The question here is at which biaxial strain in the (001) plane the mean nearest-neighbour distance of TaWMo3 (Cm) reaches 2.7345 Å, to within 0.0040 Å. We answer it with MACE-MPA-0 calculations in MACE 0.3.16. Only the settings -3.6, -2.4, -1.2 and 0 % are available for runs.

The search begins with a run at −3.6 %, giving 2.6528 Å. So far the result is too low, and we know that stretching a crystal usually moves its atoms apart. That points to −1.2 % as the next setting. It gives 2.7064 Å. A straight line through the last two runs reaches the target at about +0.1 %. The nearest available setting is 0 %, which gives 2.7340 Å. With 2.7340 Å at 0 %, the target of 2.7345 Å is met, after three runs in total.

For reference, all runs are set out here in chronological order.

```
strain (%)  mean nearest-neighbour distance (Å)
−3.6                                     2.6528
−1.2                                     2.7064
0                                        2.7340
```